Question: at which biaxial strain in the (001) plane does the minimum direct gap of SiGe5N8 (Pm) reach 3.10 eV, within 0.01 eV? Calculations with r2SCAN in the unnamed code are used to answer it. Prior to the calculations, each structure was relaxed with PBEsol. Only the following settings can be checked: -3.6, -2.4, -1.2 and 0 %.

First, at 0 %: 3.01 eV. The first run used the setting at one end of the range, and its value came out too low. Only settings on one side remain, so -2.4 % is next. It gives 3.17 eV. On a linear estimate the target lies at about -1.4 %. Running at the nearest available setting, -1.2 %, yields 3.11 eV. That is within tolerance of the target, so the search stops here.